A mean nearest-neighbour distance of 2.017 Å, within 0.020 Å, is sought among 10 crystals that contain carbon. Candidates are calculated one after another with PBE in GPAW. Each candidate's mean atomic mass is known beforehand, as listed below.

| candidate | mean atomic mass (u) |
|---|---|
| HfSi4C5 (Imm2) | 35 |
| Si6GeC5 (Cm) | 25 |
| Zr3TaC4 (Pm-3m) | 63 |
| YCoC2 (Amm2) | 43 |
| Hf2Ta3WC6 (C2) | 96 |
| TaSiC2 (P-6m2) | 58 |
| GeSiC2 (P-4m2) | 31 |
| HfTaC2 (P-6m2) | 96 |
| MoSiC2 (P3m1) | 37 |
| Ta2SiC (R-3m) | 100 |

Among crystals that contain carbon, a higher mean atomic mass mostly goes with a larger mean nearest-neighbour distance, according to earlier results. The search made use of this.

YCoC2 is calculated first. Its mean nearest-neighbour distance comes out as 1.834 Å. This lies below the target. A higher mean atomic mass is needed. Zr3TaC4 has 63 u and gives 2.318 Å. By a linear estimate, the target lies at a mean atomic mass of about 51 u. The nearest candidate left is TaSiC2 (58 u). It gives 2.029 Å. This crystal is the one sought. The search needed three runs in total.